### Search for a target maximum zone-centre phonon frequency without LO shift in a set of crystals of space group Pmm2

The aim is to find, among 8 crystals of space group Pmm2, a crystal whose maximum zone-centre phonon frequency without LO shift is 644.1 cm⁻¹ to within 20.0 cm⁻¹. Candidates are calculated one after another using PET-OMAD-S in UPET 0.3.1.

Earlier calculations provide the mean nearest-neighbour distance for every candidate, as given in the following table.

\begin{tabular}{lr}
\hline
candidate & mean nearest-neighbour distance (Å) \\
\hline
Lu2In3Sn3 & 3.1678 \\
HfTiSiGe & 2.6230 \\
AlAg6Sb & 2.8425 \\
Pt2Ir2WMo3 & 2.7226 \\
Si2GeC & 2.0805 \\
Al2In2BiSbAs2 & 2.5943 \\
ScNbGa2 & 2.8011 \\
TaNb5C6 & 2.2522 \\
\hline
\end{tabular}

Previous calculations on crystals of space group Pmm2 show that a lower maximum zone-centre phonon frequency without LO shift is mostly found together with a larger mean nearest-neighbour distance. The next candidate is chosen with this in mind. The search starts with Lu2In3Sn3, and the result is 137.1 cm⁻¹. The value lies below the target. Moving to a smaller mean nearest-neighbour distance, the next choice is TaNb5C6 (mean nearest-neighbour distance: 2.2522 Å), with the result 608.2 cm⁻¹. From the last two results, a straight line indicates a mean nearest-neighbour distance of roughly 2.1824 Å. Si2GeC, whose mean nearest-neighbour distance of 2.0805 Å is nearest among those left, gives 633.8 cm⁻¹. This candidate satisfies the target within the tolerance, which completes the search after three runs.